For MnPbI4 (R-3m), the aim was to find the biaxial strain in the (0001) plane at which the mean nearest-neighbour distance came to 3.0730 Å, to within 0.0006 Å. This was done by calculations with PBE+D3(BJ), using the unnamed code. Only the settings -0.5, 0, +0.5 and +1 % were open to calculation.

The search began at -0.5 %, where the value came out at 3.0612 Å. So far the result had been too low. It is known that stretching a crystal usually moves its atoms apart. The search therefore moved to +0.5 %, and this gave 3.0692 Å. A linear estimate from the last two runs placed the target near +0.98 %. The run was made at the nearest available setting, +1 %, and gave 3.0733 Å. Since the value was within the tolerance, the search concluded, having required three runs in all.

The following table gathers all the runs in the order in which they were made.

```
strain (%)  mean nearest-neighbour distance (Å)
-0.5                                     3.0612
0.5                                      3.0692
1                                        3.0733
```